This search targets a mean nearest-neighbour distance of 2.5701 Å (within 0.0100 Å) for CaAs3 (C2/m) by varying the share of As replaced by P. All runs use optB88-vdW in CP2K. The settings available to me were 0, 16.7, 66.7, 83.3 and 100 %, and I have no results in between.

A first calculation at 66.7 % results in 2.4542 Å.

Since the result is too low and one run does not indicate the direction, I add a run at 0 %, which gives 2.6303 Å.

The last two runs, joined by a straight line, put the target at roughly 23 %. At 16.7 %, the nearest available setting, I find 2.5671 Å.

This matches the target of 2.5701 Å within the tolerance, so I stopped the search after three runs.